Goal: the biaxial strain in the (110) plane at which GeO2 (Fd-3m) has a minimum direct gap of 2.002 eV, within 0.030 eV. Calculations with PBEsol in GPAW. Choice of setting is restricted to -2, -1, 0, +1 and +2 %.

First run at 0 %: 2.417 eV. The value is above target. One run does not show which way to go, so +1 % is tried next, giving 2.226 eV. The last two points, joined by a straight line, give about +2.2 %. Closest available is +2 %, giving 2.005 eV. This lies within tolerance. No further runs are needed.